**Work function of NbP2 (C2/m) as a function of thickness of a film with (100) faces**

For NbP2 (C2/m), the thickness of a film with (100) faces that gives a work function of 3.791 eV within 0.030 eV is determined with r2SCAN, using GPAW. No settings other than 3.9, 7.7, 11.6 and 15.4 Å can be used for runs.

The search is started at 3.9 Å, where 4.204 eV is obtained.

7.7 Å was chosen next and gave 3.788 eV. It was selected because the first run, made at an extreme setting, gave a value that was too high, which leaves only the settings on one side. This meets the target: at 7.7 Å, a value of 3.788 eV is obtained.